# Tuning CuAgCl2 (R-3m) to a wanted band gap by varying the pressure

At what pressure does CuAgCl2 (R-3m) reach a band gap of 0.69 eV, to within 0.01 eV? Calculations with r2SCAN in VASP 6.6.1 can settle this. The crystal structures were relaxed beforehand with PBEsol, not with the method used for these values. The choice is limited to 0, 4, 8, 12 and 16 GPa, so any answer has to be one of those.

Starting at 0 GPa, the run gives 0.57 eV.
Since the opening run sat at an extreme of the available settings and fell short, there is only one direction left to go. The next choice is therefore 8 GPa, which gives 0.73 eV.
The target now lies between the results at 0 GPa and 8 GPa, so the next run is at 4 GPa, in between. It gives 0.66 eV.
This is a case where the available settings are simply too coarse. The results for the neighbours 4 GPa and 8 GPa bracket 0.69 eV, but neither is within tolerance. The nearest is 4 GPa, at 0.66 eV. A straight-line interpolation between the two suggests about 5.7 GPa.